The question is this. At which strain along [0001] under uniaxial stress does the uniaxial stress of Ru4Si3Ge (R3) reach 2.20 GPa, within 0.50 GPa? We answer it with calculations using r2SCAN in VASP 6.6.1. The available settings are limited to -1.5, -0.75, +0.75 and +1.5 %. Other settings cannot be computed.

The search begins at +1.5 %, and this run gives 4.91 GPa. Here the result is too high. Since more stretching needs more tensile stress, we can tell where to look rather than guess. The next run uses +0.75 %, and it yields 2.50 GPa. That value is near enough to the target, so we stop after two runs.